This search asks which of 12 crystals of space group P2/m that contain selenium has a lattice parameter a of 5.58 Å, within 0.07 Å. We calculate the lattice parameter a with LDA in CP2K 2026.2, one candidate at a time.

We already know the mean atomic mass of every candidate, as the following table shows.

```
candidate     mean atomic mass (u)
Sn4Pb2Te3Se3                   126
TiSnSe2S2                       65
Zn3SeS2                         57
MoSnSe4                         88
SiSeS                           46
Sb4Te3Se3                      111
Ga4Te3Se3                       90
Sb2TeSeS                        96
Pb3SeS2                        127
Bi4Te4SeS                      146
In4Se3S3                        79
Al4Te3Se3                       73
```

For crystals of space group P2/m that contain selenium, earlier results link a higher mean atomic mass to a larger lattice parameter a in most cases, and the choice of the next candidate follows this trend.

The first candidate is Bi4Te4SeS, with a lattice parameter a of 7.36 Å. To bring the value down, the next candidate is TiSnSe2S2, with a lower mean atomic mass of 65 u. It gives 5.59 Å. The result falls within the tolerance of the target, so this crystal is the one sought, found after two runs.